A crystal with the wanted effective hole mass among crystals that contain arsenic

The task is to find, among 13 crystals that contain arsenic, one with an effective hole mass of 0.149 mₑ within 0.010 mₑ. The effective hole mass is calculated with mBJ in VASP 6.6.1, candidate by candidate. The structures used here had been relaxed with PBE.

For each candidate, the minimum direct gap from earlier calculations is listed below.

```
candidate	minimum direct gap (eV)
AlGa6Sb2As5 (Cm)	0.77
PbSbAsO6 (P312)	3.60
Al3As2P (I-4m2)	2.54
In4As3P (I-42m)	0.59
In3As2P (I-4m2)	0.65
AlAs (zinc blende)	2.66
Ga6SbAs4P (R3)	1.08
Al2AsP (R3m)	2.85
Al4AsP3 (P-4m2)	2.30
Ga5Sb2As2P (Cm)	0.78
RbCd2AsS (I-4m2)	0.84
Ga4SbAsP2 (Cm)	0.90
Al4SbAs3 (Amm2)	1.44
```

Among crystals that contain arsenic, a larger minimum direct gap has mostly gone with a larger effective hole mass in earlier results, and the choice follows this.

The first candidate is Ga6SbAs4P, with an effective hole mass of 0.203 mₑ. Too high. We move to a smaller minimum direct gap and take AlGa6Sb2As5 (0.77 eV), which gives 0.157 mₑ. This crystal is therefore the one looked for. Search complete after two runs.